## Picking from crystals that contain sulfur by band gap

The aim is a crystal with a band gap of 1.709 eV, within 0.080 eV, chosen from 13 crystals that contain sulfur. Candidates are calculated one by one with mBJ in VASP 6.6.1. The geometries used here come from an earlier relaxation with HSE06, which is a different method. I already know the mean atomic mass of all candidates. Here it is:

| candidate | structure | mean atomic mass (u) |
|---|---|---|
| In6Te2SeS12 | I4/m | 67.0 |
| MgS | P3m1 | 28.2 |
| AgGaS2 | P3m1 | 60.4 |
| Mg2ScCuS4 | I-42m | 35.7 |
| Mg5TeS4 | I4/m | 37.7 |
| Mg5TeSe2S2 | Cm | 47.1 |
| GeSnS4 | I-4 | 53.3 |
| Mg4GaInAg2S8 | Amm2 | 47.1 |
| Ca6SeS5 | P-62m | 40.0 |
| Mg3ZnSe2S2 | Pm | 45.0 |
| Ga2GeS | I-42d | 61.0 |
| Ga2SiS | I-42d | 49.9 |
| AlAuS2 | I-42d | 72.0 |

Within crystals that contain sulfur, earlier results point to a trend: the mean atomic mass and the band gap mostly move in opposite directions. I choose the next candidate with this in mind. To begin, I calculate GeSnS4 and obtain a band gap of 3.197 eV. The result is too high. The next candidate should have a higher mean atomic mass, so I take AlAuS2, with 72.0 u, and obtain 1.665 eV. The result lies within the tolerance of the target, which makes this the crystal I wanted.